# TiVPb2S6 (Pmm2): dependence of the volume per atom on biaxial strain in the (001) plane

The aim is to find the biaxial strain in the (001) plane at which the volume per atom of TiVPb2S6 (Pmm2) equals 21.407 Å³ to within 0.020 Å³. Calculations were performed with LDA in the unnamed code. Calculations are available only at -0.8, 0, +0.8 and +1.6 %.

A first run was made at 0 %. It gives 21.181 Å³.

The value is too low. To determine the direction of change, a second run at −0.8 % was made, which gives 21.403 Å³. The result agrees with the target of 21.407 Å³ within the tolerance, so no further runs were made.